The biaxial strain in the (10-10) plane at which Li6AsP (P-6m2) reaches a target volume per atom

We look for the biaxial strain in the (10-10) plane at which the volume per atom of Li6AsP (P-6m2) reaches 15.914 Å³ within 0.080 Å³, and answer this with optB86b-vdW calculations in VASP. The available settings are 0, +1.5, +3 and +4.5 %, and no others.

A first calculation at +3 % gives 16.075 Å³.

The current result is too high. It is known that stretching a crystal usually gives it more volume. The search accordingly steps to +1.5 %, where the value becomes 15.661 Å³.

The target of 15.914 Å³ lies between the results for +1.5 % and +3 %, two neighbouring settings, but neither result falls within the tolerance. The closer of the two is +3 %, with 16.075 Å³. A straight line between both results reaches the target at about +2.4 %.